**Search among crystals of space group P3m1 that contain nitrogen for a given electron mean free path at 300 K**

Among 12 crystals of space group P3m1 that contain nitrogen, the search looks for an electron mean free path at 300 K of 3.81 nm, within 0.30 nm. Each candidate is calculated in turn with PBEsol in the unnamed code.

The table lists the Drude plasma energy of every candidate, taken from earlier calculations.

| candidate | Drude plasma energy (eV) |
|---|---|
| HfNbCN | 3.38 |
| HfNbN | 2.61 |
| TiTa3N2 | 5.21 |
| Ti2NbCN2 | 6.31 |
| ZrNbCN | 3.64 |
| ZrHfTiN3 | 7.01 |
| NbVN2 | 3.24 |
| Ta2Nb2CN | 4.98 |
| Ta3VN2 | 5.30 |
| TiNbN | 2.39 |
| ZrNbN | 2.80 |
| In3AsN2 | 2.31 |

Among crystals of space group P3m1 that contain nitrogen, a higher Drude plasma energy has mostly gone with a shorter electron mean free path at 300 K in earlier results, and the choice follows this. The search starts with Ta3VN2, which gives 6.29 nm. Too high, so next is Ti2NbCN2, with its higher Drude plasma energy (6.31 eV). It comes out at 3.69 nm. This is the crystal the search was for, and no further candidate is checked.